### Search over uniaxial strain along z for a target shortest interatomic distance of ZnSnAs2 (chalcopyrite)

The task was to determine at which uniaxial strain along z ZnSnAs2 (chalcopyrite) has a shortest interatomic distance of 2.449 Å to within 0.001 Å. I answered it with PBEsol runs in the unnamed code. Calculations can be carried out at -2.25, -1.5, -0.75 and 0 % and at no other setting.

Starting point: −2.25 %, result 2.429 Å. The value so far is too low. Since stretching a crystal usually moves its atoms apart, I moved to −0.75 %, which gave 2.443 Å.

From a straight line through the last two runs I expected the target near −0.11 %. The run at 0 %, the nearest setting, gave 2.449 Å. The result lies within the tolerance of the target, so no further runs are needed.